## Screening crystals that contain tin by band gap

We have 12 crystals that contain tin and want the one whose band gap is 0.431 eV, give or take 0.100 eV. Using r2SCAN in the unnamed code, we compute the band gap candidate by candidate.

The table lists the volume per atom of each candidate, as known from earlier calculations.

```
candidate          structure  volume per atom (Å³)
SiGe4Sn                 P3m1                 24.24
Co2NiCuSn4              C2/m                 17.19
Co3Au3Sn2               R-3m                 16.88
MgAl2SnO6                R32                  9.52
Cu2ZnSnS4              P-42c                 19.83
Ti2Sn3O10           P4_2/mnm                 11.42
Hf2SnPbO6               Amm2                 14.31
InSn                   I-4m2                 27.23
Zr2TiSnO8              I-42m                 11.02
Si2Ge3SnN8                Pm                 12.35
SrAl2SnO6              I-42m                 10.32
CsSnCl3     cubic perovskite                 34.68
```

Earlier results give a guide for crystals that contain tin: when the volume per atom is larger, the band gap is mostly smaller.

Our first calculation, for InSn, gives 0.000 eV.

Since the result is below the target, we pick SiGe4Sn, with a smaller volume per atom of 24.24 Å³. Result: 0.000 eV.

That is too low, so next we take a crystal with a smaller volume per atom: Cu2ZnSnS4, whose volume per atom is 19.83 Å³. It gives 0.450 eV.

That is within the tolerance, so the search is over.